This section searches 12 films that contain platinum for a maximum atomic spin moment of 0.7 μB, within 0.1 μB. Each candidate is calculated in turn with WC in FLEUR MaX-R8.1. The structures used here come from an earlier relaxation with PBE. The following table gives the density of states near the Fermi level of each candidate. The values come from earlier calculations.

| candidate | crystal structure | film | DOS within 0.2 eV of the Fermi level (states/eV per atom) |
|---|---|---|---|
| Co2Ni2PdPt(001) | – | 13 Å, Pd at the surface | 1.29 |
| FeCo2Pt(110) | – | 8 Å, Pt at the surface | 1.05 |
| Ni2Pd3Pt5(101) | – | 11 Å, Ni at the surface | 1.96 |
| AlCo2Ni2Pt(001) | – | 13 Å, Al at the surface | 1.16 |
| Ni3Pt(111) | Cu3Au type | 4.2 Å | 1.86 |
| MnPt3(111) | Cu3Au type | 6.8 Å | 1.11 |
| NiPdPt2(110) | Pmmm | 8.9 Å | 1.73 |
| Co2PdPt(110) | Pmmm | 6.5 Å | 1.21 |
| CoPt(101) | P4/mmm | 10.9 Å | 1.21 |
| Co2Ni2AuPt(001) | – | 13 Å, Au at the surface | 1.31 |
| Fe2NiPt3(001) | P2/m | 6.6 Å | 1.13 |
| CoNiPt(001) | – | 13 Å, Pt at the surface | 1.27 |

For films that contain platinum, earlier results link density of states near the Fermi level and maximum atomic spin moment. A higher value of one mostly comes with a lower value of the other. The choice of candidates follows this. The first candidate is Co2Ni2PdPt(001). Its maximum atomic spin moment comes out as 1.9 μB. The result is too high. So the search turns to a higher density of states near the Fermi level. The choice is NiPdPt2(110), at 1.73 states/eV per atom. Its result is 0.9 μB. By a straight line through the last two points, the target lies near a density of states near the Fermi level of 1.82 states/eV per atom. Of the candidates left, Ni3Pt(111) is closest, with 1.86 states/eV per atom. It yields 0.8 μB. This value is close enough to the target. No further crystal is checked.